This entry finds the biaxial strain in the (100) plane at which the band gap of Sr2Ca2As2O (Cmm2) reaches 1.121 eV, within 0.010 eV. Calculations with PBEsol in VASP supply each value. Only the settings -2, -1, 0, +1 and +2 % are available for this search.

The search begins at -1 %, which yields 1.049 eV. This is below the target. One run does not show which way to move, so a second run follows at +1 %. It gives 1.153 eV. A linear estimate from the last two runs puts the target near +0.4 %. The run at 0 %, the closest setting available, gives 1.114 eV. This result is close enough to 1.121 eV, and the search ends after three runs.